Searching crystals of space group R3c for a given lattice parameter a

We look among 14 crystals of space group R3c for one whose lattice parameter a is 5.571 Å, to within 0.060 Å. Each candidate is calculated separately with SevenNet-0+D3(BJ) in SevenNet.

Each candidate with its mean atomic mass, which we already have:

| candidate | mean atomic mass (u) |
|---|---|
| ScAlO3 | 24.0 |
| AlGaO3 | 28.9 |
| NaVS3 | 34.0 |
| NaTaS3 | 60.0 |
| LiNbS3 | 39.2 |
| AlInO3 | 38.0 |
| HfCdO3 | 67.8 |
| MgZrO3 | 32.7 |
| LiNbO3 | 29.6 |
| CdTiO3 | 41.7 |
| LuAlO3 | 50.0 |
| NaNbS3 | 42.4 |
| LiTaO3 | 47.2 |
| ZrCdO3 | 50.3 |

The choice is guided by earlier results for crystals of space group R3c, in which a higher mean atomic mass mostly meant a larger lattice parameter a.

First candidate: MgZrO3. Its lattice parameter a comes out at 5.313 Å.

Too low. So next a crystal with a higher mean atomic mass: AlInO3, whose mean atomic mass is 38.0 u. It gives 5.172 Å.

AlInO3 went the wrong way, against the rule of thumb. The mean atomic mass does not decide everything. We continue. Since that is too low, we pick a crystal with a higher mean atomic mass, namely LiTaO3 at 47.2 u. It gives 5.148 Å.

The rule of thumb fails for LiTaO3: its result moves away from the target. The mean atomic mass is not the whole story, and we keep going. Since that is too low, we pick a crystal with a higher mean atomic mass, namely ZrCdO3 at 50.3 u. It gives 5.611 Å.

So this is the crystal we were looking for.